**Searching crystals of space group R32 for a given shear modulus**

Which of 10 crystals of space group R32 has a shear modulus of 29.6 GPa, within 2.0 GPa? The shear modulus was calculated for one candidate at a time with SevenNet-l3i5 in SevenNet. For each candidate, the volume per atom has already been calculated. These values are collected below.

```
candidate      volume per atom (Å³)
Ca6Ti2ZnCoO12                12.397
MgSnO3                       11.714
Cu5As                        12.653
AlInSe3                      23.863
KBe2BCl2O3                   16.879
Ta2VN3                       10.375
RbZn2BO3F2                   17.911
KBe2BH2O3                    12.294
Sc4Se3O3                     17.519
HgSiO3                       10.972
```

In earlier results for crystals of space group R32, crystals with a larger volume per atom have mostly shown a lower shear modulus. This observation is used to choose among the candidates.

The search begins with RbZn2BO3F2, which gives 15.4 GPa. As the result falls short of the target, the search moves to a smaller volume per atom. The next candidate, KBe2BCl2O3 (16.879 Å³), yields 30.1 GPa. This is the crystal that was looked for, and the search concludes after two runs.